Aim of this series: the share of P replaced by Sb giving Ga5AsP4 (I-4) a volume per atom of 21.65 Å³ within 0.40 Å³, found from runs with PBE in VASP 6.6.1. We could run the calculations at 0, 25, 50, 75 and 100 %, and at no other settings.

The series began at 25 %, with a result of 22.98 Å³. Too high. With only one point the direction was not known, so a second run followed at 75 %, giving 26.59 Å³. A linear estimate placed the target at about 7 %. The run was made at 0 % instead, as the nearest possible setting, and gave 21.38 Å³. That met the target within the tolerance. The search was closed after three runs.

The full list of runs, in order of execution, is given below.

\begin{tabular}{lr}
\hline
share replaced (\%) & volume per atom (Å³) \\
\hline
25 & 22.98 \\
75 & 26.59 \\
0 & 21.38 \\
\hline
\end{tabular}